Which of 13 crystals of space group I4mm that contain nickel has an elastic constant C44 of 158.66 GPa, within 3.00 GPa? The elastic constant C44 is calculated with PET-OMat-S in UPET 0.3.1 for one candidate at a time.

The volume per atom of each candidate is known from earlier calculations and is listed below.

| candidate | volume per atom (Å³) |
|---|---|
| Fe2NiRu2 | 12.50 |
| Cs2NiBrCl5 | 32.25 |
| Fe2Co2Ni3 | 11.02 |
| MnCoNi | 10.61 |
| SrNiGe3 | 19.49 |
| Ni6SiS2 | 12.17 |
| LaNiPtSi2 | 17.63 |
| CaGaNi2Si | 16.20 |
| Co3Ni2W2 | 12.41 |
| AlNiAg | 14.08 |
| FeNiPt | 12.96 |
| NiCuRu | 12.23 |
| Co3Ni2Cu2 | 11.08 |

Earlier results for crystals of space group I4mm that contain nickel show that those with a larger volume per atom mostly have a lower elastic constant C44, which guides the choice among these candidates.

The search starts with Fe2NiRu2, which gives 73.96 GPa.

The value falls short, so the choice falls on a smaller volume per atom: Fe2Co2Ni3 (11.02 Å³) yields 112.34 GPa.

That is too low, so a crystal with a smaller volume per atom comes next: MnCoNi, whose volume per atom is 10.61 Å³. It gives 159.41 GPa.

Since this is within the tolerance of the target value, this crystal is the one that was looked for, found after three runs.